We want the strain along [010] under uniaxial stress that brings the volume per atom of SiC (Imm2) to 11.231 Å³, allowing 0.009 Å³ either way. Calculations with LDA in SIESTA settle this. The settings we can compute are limited to -1.5, -0.75, 0, +0.75 and +1.5 %.

We start at 0 %, which gives 11.178 Å³.

So far the result is too low. We know that stretching a crystal usually gives it more volume, and that points the search toward +1.5 %. The run with +1.5 % gave 11.273 Å³.

Following a straight line through the last two runs, the target falls at about +0.84 %. So the next run is at +0.75 %, the nearest available setting, giving 11.227 Å³.

That is inside the tolerance for a target of 11.231 Å³, so we stop after three runs.